## Bulk modulus among crystals of space group Pm-3m

This entry seeks, among 14 crystals of space group Pm-3m, one with a bulk modulus of 155.72 GPa, within 10.00 GPa. The bulk modulus is calculated for one candidate at a time with PBE in Quantum ESPRESSO.

Each candidate's volume per atom, taken from earlier calculations, is shown in the following table.

```
candidate  volume per atom (Å³)
Cd3PbF8                   14.73
Ca3PbO                    23.14
TiGa3N4                    9.95
Na4HI3                    31.99
K4H3Br                    29.23
CsLi3F4                   17.17
Y4PS3                     21.50
ZnNi3C                    10.71
V4CN3                      8.77
Sr3PbO                    28.19
Ni3PbC                    12.36
Ge                        19.89
TiO                       11.32
Ti3NbN4                    9.93
```

In earlier results for crystals of space group Pm-3m, crystals whose volume per atom is larger mostly had a lower bulk modulus. The search follows this rule within the family. The search opens with Y4PS3, whose bulk modulus comes out as 93.18 GPa. With the result too low, CsLi3F4 is chosen for its smaller volume per atom of 17.17 Å³. It returns 33.64 GPa. With CsLi3F4, the result moves the wrong way, which shows that volume per atom alone does not decide the outcome. Since the result falls short of the target, V4CN3 follows, its volume per atom being smaller at 8.77 Å³. The result is 315.32 GPa. Joining the two latest results by a straight line points to a volume per atom of roughly 13.53 Å³. Ni3PbC, with 12.36 Å³, is nearest among those left and yields 161.08 GPa. That value meets the target of 155.72 GPa, so this crystal is the one looked for.